# Finding the biaxial strain in the (0001) plane that gives MgZnO2 (P3m1) a chosen volume per atom

At which biaxial strain in the (0001) plane does the volume per atom of MgZnO2 (P3m1) reach 11.991 Å³, within 0.004 Å³? Calculations with PBEsol in the unnamed plane-wave code answer this. Calculations are available only at the following settings: 0, +1, +2 and +3 %.

The search begins at 0 %, where the result is 11.828 Å³.

The value so far is too low. Since stretching a crystal usually gives it more volume, the next setting should lie on the side this indicates, so we try +1 %. It gives 11.918 Å³.

A straight line through the last two runs reaches the target at about +1.8 %. The nearest available setting is +2 %, which gives 11.981 Å³.

The direction was right, but the step was too small. A run further on, at +3 %, gives 11.992 Å³.

This lies close enough to the target, and we stop here.

The runs described above are set out in the next table, in the same order in which they were carried out.

| strain (%) | volume per atom (Å³) |
|---|---|
| 0 | 11.828 |
| 1 | 11.918 |
| 2 | 11.981 |
| 3 | 11.992 |